## Finding the biaxial strain in the (100) plane that gives Ti2TaVS8 (Cmm2) a chosen density

The question is which biaxial strain in the (100) plane brings the density of Ti2TaVS8 (Cmm2) to 4.08 g/cm³ within 0.01 g/cm³. It is answered by runs with MACE-MPA-0 in MACE. The available settings are limited to 0, +0.5, +1 and +1.5 %.

A first calculation at 0 % yields 4.17 g/cm³. So far the value is too high. It is known that stretching a crystal usually lowers its density. This points to +1 % as the next setting. The result is 4.11 g/cm³. Joined by a straight line, the last two runs reach the target at about +1.50 %. So the next run is at +1.5 %, the nearest setting available. It gives 4.08 g/cm³. This is within the tolerance. The search ends.

The table lists each run described above, in order.

| strain (%) | density (g/cm³) |
|---|---|
| 0 | 4.17 |
| 1 | 4.11 |
| 1.5 | 4.08 |